The task: among 12 crystals that contain nitrogen, find one with an effective hole mass of 0.579 mₑ, within 0.040 mₑ. Each candidate takes a WC calculation in FLEUR, run one after another. The structures themselves were relaxed with PBEsol, not with the method used for the values.

Earlier calculations give the band gap of each candidate:

| candidate | band gap (eV) |
|---|---|
| BN (zinc blende) | 4.35 |
| LuSc2InN4 (P2/m) | 0.63 |
| ScGaInN3 (P3m1) | 1.55 |
| Sc2AlN3 (Imm2) | 2.30 |
| YSc2InN4 (R-3m) | 0.66 |
| YAlInN3 (P3m1) | 1.53 |
| Sc2AlN3 (P-3m1) | 0.31 |
| YSc2Al2N5 (R-3m) | 0.35 |
| Li3N (P6/mmm) | 1.07 |
| InBN2 (P-4m2) | 0.77 |
| Hf3N4 (I-43d) | 1.03 |
| ScAlN2 (P4/mmm) | 0.62 |

In earlier results for crystals that contain nitrogen, the effective hole mass mostly rises with the band gap, so a larger band gap points to a larger effective hole mass. This guides our choice. First comes Sc2AlN3 (P-3m1): 0.435 mₑ. That is too low, so the next crystal should have a larger band gap: LuSc2InN4, with 0.63 eV. It gives 0.351 mₑ. Against the rule of thumb, LuSc2InN4 took us away from the target. The band gap alone does not decide the result, so the search goes on. Since the value is too low, the next candidate has a larger band gap: Li3N with 1.07 eV, giving 1.353 mₑ. The last two results give a linear estimate of about 0.73 eV for the band gap. Of the remaining crystals, InBN2, at 0.77 eV, is nearest, and it gives 0.290 mₑ. From the last two results, a linear estimate gives a band gap of about 0.85 eV. We take Hf3N4, the nearest remaining crystal at 1.03 eV, and get 0.599 mₑ. So this is the crystal we wanted, found after five runs.